### Identifying a crystal with a given maximum zone-centre phonon frequency without LO shift among crystals that contain indium

Sequential PBEsol calculations in the unnamed code are used to identify, among 12 crystals that contain indium, a crystal with a maximum zone-centre phonon frequency without LO shift of 218 cm⁻¹ within 20 cm⁻¹.

From earlier calculations, the candidates have the following mean nearest-neighbour distances:

| candidate | structure | mean nearest-neighbour distance (Å) |
|---|---|---|
| AlIn3 | Cu3Au type | 3.218 |
| Al3Ga2InP6 | Pm | 2.370 |
| BaCaInRuO6 | F-43m | 2.134 |
| InAlN2 | P4/mmm | 2.204 |
| CaInAsSe | R3m | 2.692 |
| AlGa2InAs4 | P3m1 | 2.474 |
| ThInTe | P4/nmm | 3.122 |
| Ti3In3Ir2 | P-62m | 2.732 |
| In2AgBiSe2 | I-4m2 | 2.675 |
| InCu7 | Fm-3m | 2.606 |
| In2Au | CdI2 type | 2.818 |
| GaIn3Cd2O8 | R-3m | 2.097 |

Previous results for crystals that contain indium establish a tendency for the maximum zone-centre phonon frequency without LO shift to be lower where the mean nearest-neighbour distance is larger. The search makes use of this.

The first candidate, AlIn3, gives a maximum zone-centre phonon frequency without LO shift of 145 cm⁻¹.

The value falls short of the target. ThInTe, whose mean nearest-neighbour distance is smaller at 3.122 Å, is calculated next. It gives 153 cm⁻¹.

Linear estimate: mean nearest-neighbour distance of about 2.342 Å. Among the remaining candidates, Al3Ga2InP6 (2.370 Å) is nearest and yields 440 cm⁻¹.

Assuming a straight line through the last two results, the target lies at a mean nearest-neighbour distance of about 2.952 Å. In2Au (2.818 Å) is closest and yields 144 cm⁻¹.

A linear estimate in mean nearest-neighbour distance gives about 2.706 Å. The best match left is CaInAsSe (2.692 Å), with 220 cm⁻¹.

With this result, the crystal matching the target of 218 cm⁻¹ is found.